Young's modulus among crystals that contain strontium

Given 13 crystals that contain strontium, we look for one whose Young's modulus equals 97.00 GPa within 6.00 GPa, calculating candidates one by one with MACE-MPA-0 in MACE 0.3.16.

Values of formation energy for the candidates, known from earlier calculations, are given in the table.

\begin{tabular}{lrr}
\hline
candidate & structure & formation energy (eV/atom) \\
\hline
Ba2SrNb3O9 & P-3m1 & -2.91 \\
SrTiAl2O6 & P-3m1 & -2.92 \\
SrMnIn2 & I4/mmm & -0.01 \\
Sr2Tl2CuO6 & Cmce & -1.60 \\
SrHfAl2O6 & P4/mmm & -3.05 \\
SrAg4P2 & R-3m & -0.27 \\
NaSrTa2O6 & Cmmm & -2.94 \\
Sr2LiReO6 & Fm-3m & -2.48 \\
SrZrO2 & R3m & -2.60 \\
SrEuGa8 & C2/m & -0.44 \\
BaSrCuTeO2 & P4mm & -1.80 \\
Ba2SrZrSn2O9 & P3m1 & -2.69 \\
SrMnSi2 & I4/mmm & -0.21 \\
\hline
\end{tabular}

The choice is guided by a trend seen in earlier results for crystals that contain strontium: a higher formation energy mostly comes with a lower Young's modulus. A first calculation, for Ba2SrZrSn2O9, yields a Young's modulus of 205.76 GPa. The value exceeds the target, so the choice moves to a higher formation energy. SrAg4P2 (-0.27 eV/atom) gives 54.06 GPa. The result falls short of the target. We therefore choose SrEuGa8, whose formation energy is lower (-0.44 eV/atom), and obtain 52.78 GPa. The result for SrEuGa8 moved away from the target, against the rule of thumb. The formation energy is therefore not the only factor. The search continues. Since the result falls short of the target, the next candidate should have a lower formation energy. This is Sr2Tl2CuO6 (-1.60 eV/atom), which gives 98.58 GPa. This crystal is the one sought, and the search ends.